Which of the tin-doped crystals has the wanted substitution energy

This entry searches 10 tin-doped crystals for one with a substitution energy of 0.560 eV, within 0.100 eV. Candidates are calculated one by one with PET-OMAD-S in UPET 0.3.1. Earlier calculations give the change in volume per atom of each candidate:

| candidate | crystal structure | defect | change in volume (%) |
|---|---|---|---|
| Ti2AlN | P6_3/mmc | Sn-doped, cell of 32 atoms | 1.924 |
| NbAlRu2 | Heusler | Sn-doped, cell of 32 atoms | 1.210 |
| PdPb2 | I4/mcm | Sn-doped, cell of 24 atoms | -0.569 |
| AlIr | CsCl type | Sn-doped, cell of 32 atoms | 1.889 |
| AlGa3Sb4 | P-43m | Sn-doped, cell of 32 atoms | 1.279 |
| GaInN2 | R3m | Sn-doped, cell of 28 atoms | -0.111 |
| PtSi | Pnma | Sn-doped, cell of 32 atoms | 1.925 |
| GaIn2SbAs2 | P3m1 | Sn-doped, cell of 24 atoms | 1.456 |
| Ga2In3 | I4/mmm | Sn-doped, cell of 25 atoms | 0.191 |
| Co3NiSi8 | Pm-3m | Sn-doped, cell of 24 atoms | 3.304 |

In earlier data on tin-doped crystals, candidates whose change in volume per atom is larger mostly also have a substitution energy that is higher. The next pick relies on this.

First candidate: Sn-doped PdPb2, with -0.316 eV.

Below the target. A larger change in volume per atom is needed, so Sn-doped Ga2In3 comes next, with 0.191 %. Its result is 0.037 eV.

A linear estimate from the last two results gives a change in volume per atom of about 1.317 %. The nearest candidate left is Sn-doped AlGa3Sb4 (1.279 %). Result: 0.344 eV.

The last two results, joined by a straight line, point to a change in volume per atom of about 2.044 %. Sn-doped PtSi, at 1.925 %, is the closest left. It gives 0.825 eV.

A straight line through the last two points meets the target near a change in volume per atom of 1.569 %. Among those left, Sn-doped GaIn2SbAs2 is nearest with 1.456 %. Its result is 0.618 eV.

This crystal meets the target. Done.